Searching crystals of space group P4mm for a specified maximum zone-centre phonon frequency without LO shift

The aim is to identify, among 13 crystals of space group P4mm, a crystal whose maximum zone-centre phonon frequency without LO shift is 637.96 cm⁻¹ within 20.00 cm⁻¹. Candidates are calculated sequentially with SevenNet-0, using SevenNet 0.13.0.

Earlier calculations give the following values of mean nearest-neighbour distance for the candidates.

| candidate | mean nearest-neighbour distance (Å) |
|---|---|
| In2CuAu3 | 2.783 |
| Ta3Mo3N4 | 2.185 |
| Al2CuPtRu2 | 2.552 |
| ZnCrFeHg | 2.576 |
| ZrHfCu6B | 2.371 |
| Mn2Ni3Pt3 | 2.535 |
| HfVW2N2 | 2.114 |
| LaAg2BiSe2O2 | 2.571 |
| BaZrNbPbO6 | 2.213 |
| ZrTiSn2O6 | 2.014 |
| SrZr2PbO6 | 2.174 |
| SrTi2PbO6 | 2.060 |
| NaPb2BiO6 | 2.165 |

The selection relies on a trend seen in earlier results for crystals of space group P4mm: a larger mean nearest-neighbour distance mostly accompanies a lower maximum zone-centre phonon frequency without LO shift. The search begins with ZrTiSn2O6, which gives 784.88 cm⁻¹. With the value too high, the next choice is SrZr2PbO6, whose mean nearest-neighbour distance of 2.174 Å is larger. The calculation gives 746.43 cm⁻¹. A linear estimate from the last two results puts the target near a mean nearest-neighbour distance of 2.625 Å. The nearest remaining candidate is ZnCrFeHg (2.576 Å), which yields 193.03 cm⁻¹. Joining the two latest results by a straight line gives a mean nearest-neighbour distance of roughly 2.253 Å for the target. Among those left, BaZrNbPbO6, with 2.213 Å, lies nearest. Its result is 625.49 cm⁻¹. With this result the target of 637.96 cm⁻¹ is met within the tolerance, and the search among the crystals ends here.